**Search over biaxial strain in the (0001) plane for a target volume per atom of LiTa2AgO6 (R32)**

The aim is a volume per atom of 11.62 Å³ for LiTa2AgO6 (R32), within 0.03 Å³, and the biaxial strain in the (0001) plane needed for it is determined by calculation (PBEsol, SIESTA 5.4.2). Calculations can be carried out only at the following settings: -1.5, 0, +1.5 and +3 %.

A first run was made at −1.5 %, giving 11.23 Å³. The result so far is too low. Given that stretching a crystal usually gives it more volume, the appropriate next setting is +1.5 %, and the value obtained with it is 11.61 Å³. This agrees with the target of 11.62 Å³ within the tolerance. The search is therefore completed, after two runs.